In this example, the question is which of 9 films with (0001) faces has a work function of 5.01 eV, within 0.03 eV. We calculate the work function for one candidate at a time, using LDA in Quantum ESPRESSO 7.5.

Before we start, let's look at the mean nearest-neighbour distance of each candidate, as found in earlier calculations.

```
candidate	crystal structure	film	mean nearest-neighbour distance (Å)
LiHg3(0001)	P6_3/mmc	4.7 Å	3.015
Mo2P2O(0001)	R-3m	6.2 Å	2.034
La(0001)	–	9 Å, La at the surface	3.508
Ru3Mo(0001)	P6_3/mmc	12.9 Å	2.562
Ru(0001)	hcp	4.3 Å	2.496
Te(0001)	P3_121	9.9 Å	2.818
AlCoW(0001)	P3_112	4.3 Å	2.428
MnW3(0001)	R-3m	5.3 Å	2.438
Ti(0001)	hcp	11.3 Å	2.713
```

For films with (0001) faces, earlier results show a common pattern: when the mean nearest-neighbour distance is larger, the work function is mostly smaller. Let's use that to pick candidates.

To start, we calculate Ti(0001) and obtain 4.70 eV. This is too low, so a crystal with a smaller mean nearest-neighbour distance is taken next: Ru(0001), with 2.496 Å. It gives 5.38 eV. Using a straight line through the two latest results, the estimate is a mean nearest-neighbour distance of about 2.614 Å. Of the candidates left, Ru3Mo(0001) (2.562 Å) is closest, and its result is 5.02 eV. This is the crystal we were looking for, so the search is finished.